### Which of the crystals that contain arsenic has the electronic permittivity we need

I looked for one of 15 crystals that contain arsenic with an electronic permittivity of 10.068 within 0.300, calculating the candidates one by one with PBE in Quantum ESPRESSO. The candidates' minimum direct gaps, from calculations done earlier, are set out in this table:

```
candidate     structure  minimum direct gap (eV)
LiAsF6              R-3                     4.74
KAsF6               R-3                     5.09
Li3As             Fm-3m                     2.31
AsH4F            P6_3mc                     4.93
Al2Ga2AsP3         Amm2                     1.41
AlAsO4              I-4                     4.23
Al2AsP               Pm                     1.41
ScAs        zinc blende                     1.57
Al4AsP3              Cm                     1.73
Al3GaAs2P2         Pmm2                     1.47
Cs2AgAsCl6        Fm-3m                     2.31
CaMg2As2          P-3m1                     1.54
BAs            wurtzite                     2.07
BAs         zinc blende                     3.27
Li3As          P6_3/mmc                     1.76
```

I chose candidates with one trend in mind: in earlier results for crystals that contain arsenic, those with a larger minimum direct gap tend to have a lower electronic permittivity.

1. For CaMg2As2, the first candidate, the electronic permittivity came out as 9.114.
2. That is too low, so the next candidate had a smaller minimum direct gap: Al2Ga2AsP3, at 1.41 eV. It gave 9.879.

This crystal fits the target, so no further candidates needed checking.